## Tuning the mean nearest-neighbour distance of GaIn2P3 (P3m1) by strain along [0001] under uniaxial stress

The question is which strain along [0001] under uniaxial stress brings the mean nearest-neighbour distance of GaIn2P3 (P3m1) to 2.4869 Å, within 0.0006 Å. Each run uses PET-OMat-S in UPET. Runs can be made at -0.75, 0, +0.75 and +1.5 % and at no other settings.

At 0 %, the result is 2.4783 Å. It is known that stretching a crystal usually moves its atoms apart. With the current value too low, the next setting is +0.75 %, giving 2.4824 Å. The last two runs, joined by a straight line, point to about +1.57 %. +1.5 % is the closest available and gives 2.4869 Å. That is close enough to 2.4869 Å, within tolerance, so no further run is made.